This search goes through 8 crystals of space group R3m looking for an effective electron mass of 0.51 mₑ, within 0.02 mₑ. We run vdW-DF-C09 in SIESTA on one candidate at a time. All geometries come from an earlier relaxation with PBEsol. Here is the minimum direct gap of every candidate, as found in earlier calculations.

| candidate | minimum direct gap (eV) |
|---|---|
| MgZn4Se4S | 1.63 |
| Y2ScInN4 | 1.44 |
| Pb5Te2Se2S | 0.51 |
| ScInN2 | 1.44 |
| MgCdGe2O4 | 1.26 |
| Zn5Te4S | 0.68 |
| Zn2CdHgTe4 | 0.39 |
| SiC | 2.91 |

For crystals of space group R3m, past results suggest that a larger effective electron mass usually comes with a larger minimum direct gap. We pick candidates with that in mind.

We began with Zn2CdHgTe4, whose effective electron mass comes out at 0.04 mₑ. To bring the value up to the target, we chose a crystal with a larger minimum direct gap, namely SiC at 2.91 eV. The result is 0.51 mₑ. With that, we have found the crystal we wanted, and no further candidates need checking.